## A target net spin moment per atom among films with (11-20) faces that contain cobalt

The question is which of 13 films with (11-20) faces that contain cobalt has a net spin moment per atom of 0.302 μB, to within 0.040 μB. Candidates are calculated one after the other with PBEsol in GPAW 26.7.0. The density of states near the Fermi level of every candidate is known from earlier calculations. The following table collects these values.

| candidate | crystal structure | film | DOS within 0.2 eV of the Fermi level (states/eV per atom) |
|---|---|---|---|
| CoCuPt(11-20) | P3m1 | 6.6 Å | 1.1 |
| AlCo(11-20) | WC type | 8.1 Å | 0.8 |
| CoPd(11-20) | WC type | 7.9 Å | 1.2 |
| CoCu(11-20) | R-3m | 6.2 Å | 1.0 |
| ZnCo(11-20) | WC type | 3.8 Å | 1.1 |
| CoNiRu(11-20) | P3m1 | 5.1 Å | 1.7 |
| Al2CoCu3(11-20) | R-3m | 5.8 Å | 0.7 |
| MnCoGe(11-20) | P6_3/mmc | 6.0 Å | 0.9 |
| ZnCoTe2(11-20) | R3m | 6.2 Å | 0.9 |
| AlCo2Cu3(11-20) | – | 7 Å, Al at the surface | 0.8 |
| Ti2CoO3(11-20) | – | 8 Å, Co at the surface | 0.4 |
| CoRh(11-20) | WC type | 6.5 Å | 1.5 |
| Co2NiCu3(11-20) | – | 7 Å, Ni at the surface | 1.0 |

The choice among candidates rests on a trend seen earlier for films with (11-20) faces that contain cobalt. There, a larger net spin moment per atom mostly accompanies a higher density of states near the Fermi level. For the first candidate, MnCoGe(11-20), the net spin moment per atom is 1.138 μB. The value exceeds the target, so the search moves to a lower density of states near the Fermi level. The next candidate, Ti2CoO3(11-20), has 0.4 states/eV per atom. It yields 0.240 μB. The result is below the target. Moving to a higher density of states near the Fermi level leads to Al2CoCu3(11-20), whose density of states near the Fermi level is 0.7 states/eV per atom. The calculation gives 0.188 μB. Contrary to the expected trend, Al2CoCu3(11-20) takes the value further from the target. This shows that the density of states near the Fermi level is not the only factor. The search continues. Since the result is too low, a candidate with a higher density of states near the Fermi level is chosen. AlCo(11-20) has a density of states near the Fermi level of 0.8 states/eV per atom and gives 0.313 μB. It meets the target of 0.302 μB within the tolerance. The search ends after four runs.